This section determines the share of Cl replaced by Br that brings the band gap of KCl (rock salt) to 6.13 eV within 0.05 eV. The calculations use HSE06 in Quantum ESPRESSO 7.5. We take the crystal structures from relaxations carried out beforehand with PBEsol. The setting must come from the list 0, 25, 50, 75 and 100 %, as these are the only values at which a run is possible.

The search opens with a run at 100 %. It yields 5.55 eV.

An extreme setting starts the search, and its result falls short of the target. This leaves candidates on one side only. Among them, 50 % comes next and gives 5.90 eV.

A straight line through the two latest runs meets the target near 17 %. The closest setting on offer is 25 %. It returns 6.16 eV.

With 6.16 eV at 25 %, we reach the target. The search takes three runs in all.

All runs from the preceding discussion appear in the table below in the order of their execution.

```
share replaced (%)  band gap (eV)
100                          5.55
50                           5.90
25                           6.16
```